Calculations at the LDA level in VASP 6.6.1 are used here to find at which biaxial strain in the (001) plane the maximum zone-centre phonon frequency without LO shift of CaClF (P4/nmm) equals 353.5 cm⁻¹, within 0.8 cm⁻¹. At present, the calculations can be carried out at -1.5, -0.75, 0, +0.75 and +1.5 % only.

At 0 %, the first result is 357.5 cm⁻¹. Next comes -1.5 %, because the value is too high and one run alone does not tell which way to go. This gives 366.8 cm⁻¹. Using a straight line through the two latest results gives about +0.65 %, and the run at +0.75 %, the nearest setting, gives 353.6 cm⁻¹. Here the result falls within the tolerance around the target 353.5 cm⁻¹, and the search ends.